The question is which of 15 crystals of two elements has a Young's modulus of 62.90 GPa, within 10.00 GPa. We calculate the Young's modulus one candidate at a time with WC in SIESTA. From earlier calculations, the candidates have the following values of volume per atom:

```
candidate           volume per atom (Å³)
HgSe (zinc blende)                29.835
FeSi (P2_13)                      10.768
NaH (rock salt)                   13.920
CdS (rock salt)                   19.637
MgPd (P4/mmm)                     15.690
ZnSe (wurtzite)                   22.991
HfN (WC type)                     11.775
HgSe2 (Pa-3)                      24.975
NaGe2 (CdI2 type)                 23.758
CdSe2 (Pa-3)                      24.247
TiC (rock salt)                    9.984
HfO2 (P4_2/nmc)                   10.904
ScRu (CsCl type)                  16.006
GaP (zinc blende)                 20.513
MgAl3 (Cmmm)                      17.691
```

Within crystals of two elements, the Young's modulus is mostly lower when the volume per atom is larger, based on earlier results. We lean on that here.

The first candidate is HfN, and its Young's modulus comes out at 366.04 GPa. Since the value is too high, we try CdSe2, which has a larger volume per atom of 24.247 Å³. Result: 55.66 GPa. The search ends here after two runs: CdSe2 gives 55.66 GPa, within tolerance of the target of 62.90 GPa.